We search for the biaxial strain in the (100) plane that brings the mean nearest-neighbour distance of SrHfSb2Te2 (P4mm) to 2.998 Å, within 0.001 Å, using PET-OMAD-S+D3(BJ) calculations in UPET. Results can be obtained for -2.25, -1.5, -0.75 and 0 %, but not for intermediate or other settings.

We start at 0 % and obtain 3.002 Å.

The result so far is too high. The search continues on the side indicated by the fact that stretching a crystal usually moves its atoms apart, with −0.75 % giving 2.998 Å. The target of 2.998 Å is reached at −0.75 %, with 2.998 Å, after two runs.